We search 11 crystals that contain tin for one with a formation energy of 0.460 eV/atom within 0.100 eV/atom, calculating formation energy with PBE in Quantum ESPRESSO for one candidate at a time. From earlier calculations, the candidates have the following volumes per atom:

```
candidate           volume per atom (Å³)
KLaSn2O6 (P4/mmm)                  13.86
Zr2TiSnS8 (C2/m)                   23.36
Ge3Sn3As8 (R3)                     26.10
Hf2SiSnO8 (P-1)                    11.38
HfSnO4 (P-42_1m)                   12.75
Sn3PbS4 (R-3m)                     25.50
Si3GeSn2N8 (Pm)                    12.82
Fe3CoNi2Sn6 (Cmmm)                 17.85
CdSnN2 (R3m)                       16.30
MgSiGeSnN4 (P1)                    12.95
GeSnTeSe (P4/mmm)                  27.72
```

Candidates are ordered using a trend found earlier for crystals that contain tin, in which a larger volume per atom mostly goes with a higher formation energy.

Starting with Si3GeSn2N8, the formation energy is -0.345 eV/atom. The value falls short of the target. CdSnN2, whose volume per atom is larger at 16.30 Å³, is calculated next. It gives 0.397 eV/atom. With this result, the crystal matching the target of 0.460 eV/atom is found.